The aim is to find the share of Pb replaced by Sn at which the lattice parameter a of PbTe (rock salt) equals 6.537 Å to within 0.008 Å. Calculations were performed with r2SCAN in the unnamed code. The computed settings are restricted to 0, 25, 50, 75 and 100 %.

The first run, at 75 %, gives 6.413 Å. Since the result falls short of the target and one run does not indicate the direction, a second calculation was made at 25 %. It yields 6.496 Å.

A straight line through the last two runs reaches the target at about 0 %. The nearest available setting is 0 %, which gives 6.534 Å. This is within the tolerance, and the search ends after three runs.